Problem: which of the 8 crystals of space group I4/mmm that contain germanium has a linear thermal expansion coefficient at 300 K of 20.8 ×10⁻⁶/K, to within 0.4 ×10⁻⁶/K? The linear thermal expansion coefficient at 300 K is calculated with PET-OMAD-S in UPET 0.3.1, one candidate at a time. For reference, earlier calculations provide the Debye temperature of every candidate:

| candidate | elastic Debye temperature (K) |
|---|---|
| CaNi2Ge2 | 323.60 |
| MoGe2 | 500.68 |
| CaPd2Ge2 | 255.51 |
| CaRh2Ge2 | 340.68 |
| CaCo2Ge2 | 412.94 |
| SrAg2Ge2 | 259.42 |
| YRu2Ge2 | 334.05 |
| SrCd2Ge2 | 190.91 |

We are guided by earlier results for crystals of space group I4/mmm that contain germanium: where the Debye temperature is higher, the linear thermal expansion coefficient at 300 K is mostly smaller. We begin with CaPd2Ge2, which gives 16.6 ×10⁻⁶/K. Too low. We therefore take SrCd2Ge2, whose Debye temperature is lower (190.91 K), and obtain 20.9 ×10⁻⁶/K. This is the crystal we were looking for, so the search ends here.